### Which of the crystals that contain zinc has the wanted effective electron mass

Which of 15 crystals that contain zinc has an effective electron mass of 0.474 mₑ, within 0.020 mₑ? To find out, I calculated the effective electron mass for one candidate at a time. I used r2SCAN in VASP 6.6.1.

Earlier calculations give the band gap for every candidate. We collect them in the following table.

```
candidate	band gap (eV)
CdZnS2 (R3m)	1.81
ZnCd6HgSe8 (P1)	0.87
ZnHg3S4 (P6_3mc)	0.41
Zn5TeSe2S2 (I-4m2)	1.67
Mg4Zn2CdO7 (C2/m)	2.26
ZnS (P3m1)	2.73
MgHf4ZnO10 (Amm2)	5.01
ScZn4AlO7 (P6_3/mmc)	2.40
Zn2Cd4Se5S (P3m1)	1.16
ZnCd5S6 (Cm)	1.64
MgZnCd2O4 (Pm)	0.94
Na2Zn2O3 (P2_1/c)	1.57
RbZn2BBr2O3 (R32)	4.29
MgZnGa4O8 (F-43m)	3.54
ZnCdW2O8 (P2)	3.34
```

Earlier results for crystals that contain zinc show a trend. Those with a larger band gap mostly have a larger effective electron mass. We use this to guide the choice.

I started with MgZnGa4O8. The calculation gives 0.278 mₑ. The last result is below the target. So I looked for a larger band gap. RbZn2BBr2O3 has a band gap of 4.29 eV and gives 0.437 mₑ. The last two results define a straight line. On this line, the target lies at a band gap of about 4.46 eV. The next candidate is MgHf4ZnO10, with 5.01 eV. It gives 0.526 mₑ. After three runs, no matching crystal was found. The search rule and the earlier results set the expected band gap between 4.29 eV and 5.01 eV. However, no untried candidate has a band gap in this interval. The nearest result belongs to RbZn2BBr2O3, with a value of 0.437 mₑ.